To find the crystal among 11 crystals of three elements whose Debye temperature is 198 K, within 4 K, the candidates were calculated one by one with LAMMPS at the Stillinger-Weber level.

The mean atomic mass of every candidate is already known and is listed in the table below.

```
candidate        mean atomic mass (u)
Zn6Se5S (P3m1)                   68.3
Cd4HgTe5 (R3m)                  128.8
Hg3SeS2 (P3m1)                  124.1
Cd4Te3S (P-43m)                 108.1
Cd4Se3S (P-43m)                  89.8
ZnCdSe2 (P-4m2)                  83.9
Cd6Se5S (P3m1)                   91.8
ZnCd4Se5 (Cm)                    91.0
Hg6Se5S (P3m1)                  135.9
HgCdTe2 (R3m)                   142.1
Zn2TeSe (P-4m2)                  84.3
```

For crystals of three elements, earlier results indicate that a higher mean atomic mass usually goes together with a lower Debye temperature. This helped in deciding which candidate to try. The search begins with Hg6Se5S, for which the calculation gives 171 K. Because the last result is too low, Hg3SeS2 was taken next, as its mean atomic mass of 124.1 u is lower, and the calculation gives 189 K. Since the result is too low, I chose a crystal with a lower mean atomic mass next, namely Cd4Te3S (108.1 u), and it gives 212 K. Over three runs, no crystal with the desired properties turned up. According to the guiding rule and the values computed along the way, the mean atomic mass of the wanted crystal ought to lie between 108.1 u and 124.1 u, but none of the remaining candidates does. The nearest value we reached was Hg3SeS2's, at 189 K.